At which biaxial strain in its plane does the ionisation energy of SnSe (single layer) reach 4.24 eV within 0.01 eV? Determined by calculations with PBE in GPAW 26.7.0. Calculations can be run at -0.75, 0, +0.75 and +1.5 % and at no other settings.

At -0.75 % the value is 4.15 eV.

Since the first run, at an extreme setting, fell short, the remaining candidates all lie on one side. 0 % gives 4.24 eV.

The search is complete after two runs, as this result lies within tolerance.